Screening crystals of space group P2/c for a specified longitudinal speed of sound

Which of 9 crystals of space group P2/c has a longitudinal speed of sound of 5.0 km/s, within 0.1 km/s? We calculate the longitudinal speed of sound with MACE-MPA-0 in MACE 0.3.16, one candidate at a time. The following table lists the mean atomic mass of each candidate, which is known beforehand.

```
candidate  mean atomic mass (u)
CaMgZnN2                     32
LuNbO4                       55
TaInO4                       60
YNbO4                        41
ScNbO4                       34
DyTaO4                       68
NbMoAs4                      81
LaNbO4                       49
ZnTeO4                       43
```

The choice of the next candidate follows a trend seen in earlier results for crystals of space group P2/c: a higher mean atomic mass mostly comes with a lower longitudinal speed of sound.

For ScNbO4, our first candidate, the calculation yields 7.2 km/s.

We are above the target and move to DyTaO4, whose mean atomic mass of 68 u is higher. This gives 5.0 km/s.

This crystal matches the target 5.0 km/s and ends the search after two runs.